The question is at which biaxial strain in the (10-10) plane the volume per atom of ZnO (wurtzite) reaches 11.845 Å³, within 0.030 Å³. We answer it with HSE06 calculations in VASP. Any run has to use one of -2.4, -1.2, 0, +1.2 and +2.4 %. Settings in between are not available.

The first run, at 0 %, gives 12.035 Å³.

The value so far is too high. Since stretching a crystal usually gives it more volume, the next setting to try is -2.4 %, and it gives 11.765 Å³.

A linear estimate through the last two runs points to about -1.7 %. We run the nearest setting, -1.2 %, and obtain 11.900 Å³.

The target 11.845 Å³ falls between the results for -2.4 % and -1.2 %, which sit next to each other in the list of settings. Both miss the tolerance. The best we can do is -1.2 %, with 11.900 Å³. Interpolating linearly, the target would be hit at about -1.7 %.